The aim is to find the strain along [001] under uniaxial stress that brings the volume per atom of CdS (zinc blende) to 25.66 Å³, within 0.01 Å³. Each run is a PBE+D3 calculation in CP2K. For reference, the available settings are -2, -1, 0, +1 and +2 %, and no others.

At 0 %, the first calculation yields 25.59 Å³.

So far the result is too low, and stretching a crystal usually gives it more volume. The search therefore continues with +2 %, and the value becomes 25.66 Å³.

The result meets the target within the tolerance, which ends the search after two runs.